For 9 crystals of space group P-6m2, WC calculations in GPAW 26.7.0 determine the density of states near the Fermi level one crystal at a time until one matches 0.348 states/eV per atom within 0.010 states/eV per atom. The calculations start from structures already relaxed with r2SCAN.

Each candidate comes with a known mean atomic mass, listed below.

| candidate | mean atomic mass (u) |
|---|---|
| ZnSiN2 | 30.4 |
| HfTiWC | 105.6 |
| Ta4WN5 | 97.8 |
| Al6CuIr | 52.2 |
| Ni4SiGe | 55.9 |
| Hf2TaNbN4 | 85.9 |
| Zn3InAs2P | 70.3 |
| NbIr6Mo | 167.8 |
| Ga2CdSnO6 | 46.7 |

In earlier results, crystals of space group P-6m2 whose mean atomic mass is higher mostly show a density of states near the Fermi level that is higher. The choice of candidates relies on this.

First, we calculate Ga2CdSnO6 and obtain 0.102 states/eV per atom. Since the value is too low, we move to a higher mean atomic mass and calculate Hf2TaNbN4 (85.9 u), which yields 0.345 states/eV per atom. This crystal meets the target, and the search ends.